Lattice parameter c of CoAgO2 (P4/mmm) as a function of pressure

The question addressed here is at which pressure the lattice parameter c of CoAgO2 (P4/mmm) comes to 4.7912 Å, allowing a deviation of 0.0400 Å. Calculations with PBE, run in VASP 6.6.1, are used to answer it. Because runs are possible only at 0, 4, 8 and 16 GPa, any setting outside this list lies beyond what the data set can address.

At 4 GPa, the starting point, the calculation yields 4.6878 Å. The result up to here was too low. Given that pressure usually shortens the lattice parameters, the appropriate next setting was 0 GPa, and it gave 4.8753 Å. No setting met the tolerance. 0 GPa and 4 GPa are neighbouring settings whose results lie on either side of the target of 4.7912 Å, but neither comes close enough. The closer of the two is 0 GPa, with 4.8753 Å, and a straight line between the two results reaches the target at about 1.8 GPa.